Goal: find the uniaxial strain along z at which PtSe2 (CdI2 type) has a volume per atom of 19.51 Å³ (±0.04 Å³). All runs used PBE+D3(BJ) in the unnamed plane-wave code. Runs are only available at -2.5, -1.5, -1, -0.5, 0, +0.5, +1, +2, +2.5 and +3 %.

I started at 0 % and got 19.80 Å³. Since stretching a crystal usually gives it more volume and the value so far is too high, -2.5 % is the next setting to try. It gives 19.31 Å³. A straight line through the last two runs reaches the target at about -1.48 %. The nearest available setting is -1.5 %, which gives 19.51 Å³. This is within the tolerance, and the search is done.